A band gap of 1.134 eV is wanted, within 0.070 eV. The candidates are 13 crystals of space group P2_1/m. Each is calculated in turn, with rVV10 in VASP.

Earlier work provides mean nearest-neighbour distance for each candidate, as listed in the following table.

```
candidate  mean nearest-neighbour distance (Å)
ThS3                                     2.500
ThSe3                                    2.725
ZrS3                                     2.366
TiS3                                     2.271
WMoTeS3                                  2.490
Sn2Te                                    2.877
Ge2TeS                                   2.589
GeSnTe                                   2.733
Ge2Te                                    2.585
PbH9C3Cl                                 1.293
WSnTeS3                                  2.540
Al2Cu                                    2.619
NbMoTe4                                  2.810
```

Earlier results are available for crystals of space group P2_1/m. They show that those with a larger mean nearest-neighbour distance mostly have a smaller band gap, and the candidates are chosen accordingly.

For Sn2Te, taken first, a band gap of 0.000 eV is found. The result is too low. A smaller mean nearest-neighbour distance is therefore sought. ZrS3 is chosen (2.366 Å), and it gives 1.164 eV. With this crystal, the search is complete after two runs.